The question here is which of 15 crystals that contain sulfur has an effective hole mass of 0.21 mₑ, within 0.02 mₑ, with the effective hole mass calculated for one candidate at a time at the PBEsol level in GPAW 26.7.0.

Earlier calculations provide the band gap for every candidate, as summarised below.

```
candidate           band gap (eV)
ZnAgPS4 (I-4)               2.237
Zn3CdS4 (Amm2)              1.756
AgBi2S3Br (P2_1/m)          0.580
K7NaS4 (P-43m)              2.296
Cd6TeSe2S3 (Cm)             0.423
Si2P2S (Cmc2_1)             1.223
La3Lu4ScS12 (Pm)            1.794
BeCd3Se2S2 (P3m1)           0.835
NaLi5S3 (Imm2)              3.304
Mg2ZnCdSeS3 (Amm2)          1.528
GeSeS (C2)                  1.646
Mg6TeSeS4 (R3)              2.566
Mg2SeS (R3m)                2.607
K2Y2SO3 (Pm)                2.687
Zn3Cd3Te2Se3S (Cm)          0.840
```

The choice of candidates was guided by earlier results for crystals that contain sulfur, in which a larger band gap is mostly accompanied by a larger effective hole mass.

GeSeS is taken as the first candidate and yields 0.51 mₑ. As the result exceeds the target, the search turns to a crystal with a smaller band gap, namely Si2P2S (1.223 eV), and obtains 0.43 mₑ. Too high a result leads next to BeCd3Se2S2, whose band gap of 0.835 eV is smaller, and the calculation gives 0.33 mₑ. The value lies above the target, which points to a candidate whose band gap is smaller. For AgBi2S3Br, with 0.580 eV, the result is 0.53 mₑ. The value for AgBi2S3Br departs from the target rather than approaching it, a reminder that the band gap is not the only factor involved. Because the last value is too high, Cd6TeSe2S3 is chosen next for its smaller band gap of 0.423 eV, yielding 0.22 mₑ. This crystal is therefore the one that was sought, and the search ended there.